Biaxial strain in the (001) plane and the minimum direct gap of Na3ScF6 (P2_1/c)

At which biaxial strain in the (001) plane does the minimum direct gap of Na3ScF6 (P2_1/c) equal 7.175 eV, within 0.010 eV? The question is answered by PW91 calculations in SIESTA. Before these calculations, the structures had been relaxed with PBEsol. The setting can take only the values -2, -1, 0, +1 and +2 %, and no others are available for calculation.

The initial run is made at 0 % and gives 7.133 eV.
With the value too low and the trend unknown, the next run is placed at -1 %, giving 7.182 eV.
This satisfies the tolerance. In total the search comprised two runs.